## Strain along [110] under uniaxial stress and the volume per atom of GeSn3C2 (I-4m2)

This section asks one question. What strain along [110] under uniaxial stress gives GeSn3C2 (I-4m2) a volume per atom of 19.71 Å³, within 0.01 Å³? Runs with PBEsol in VASP settle it. The available settings are -0.75, 0, +0.75 and +1.5 %. No others can be used.

We start at +0.75 %. The result is 19.76 Å³.

A value that is too high calls for a change of setting. Since stretching a crystal usually gives it more volume, the change went toward 0 %. This gave 19.71 Å³. The value falls within the tolerance. The search took two runs in all.